optB86b-vdW calculations in VASP are used to identify, among 13 crystals of four elements, a crystal whose maximum atomic spin moment equals 2.68 μB within 0.07 μB. One candidate is calculated at a time. Values of the density of states near the Fermi level from earlier calculations are given below for all candidates.

| candidate | DOS within 0.2 eV of the Fermi level (states/eV per atom) |
|---|---|
| KVCu3S4 (P-43m) | 0.47 |
| CoNiPdPt (Pmmm) | 1.41 |
| CrFeNiCu (P4mm) | 1.03 |
| Ba2TiRuO6 (Fm-3m) | 0.27 |
| Ba2RuSnO6 (Fm-3m) | 0.47 |
| Mn3GaCo3Ge (P4mm) | 0.91 |
| Ba2AlRuO6 (Fm-3m) | 0.25 |
| ZnCrFeNi (P4mm) | 1.38 |
| FeNiPdPt (Pmmm) | 0.91 |
| NbFeSe2S2 (P-6m2) | 0.70 |
| Mn3GaCo3Pb (P4mm) | 1.09 |
| InCoAgPd (P3m1) | 0.86 |
| KMnCu3S4 (P-43m) | 0.60 |

The choice of candidates is guided by earlier results for crystals of four elements, in which those with a higher density of states near the Fermi level mostly show a larger maximum atomic spin moment.

The first candidate, Ba2RuSnO6, yields a maximum atomic spin moment of 1.42 μB.

Since this result is too low, a crystal with a higher density of states near the Fermi level is selected next: CrFeNiCu, with 1.03 states/eV per atom, which gives 2.28 μB.

Linear estimation based on the last two results indicates a density of states near the Fermi level of roughly 1.29 states/eV per atom. The candidate nearest to this, ZnCrFeNi at 1.38 states/eV per atom, results in 2.66 μB.

The target of 2.68 μB is thus met by this crystal, and no further candidates were examined.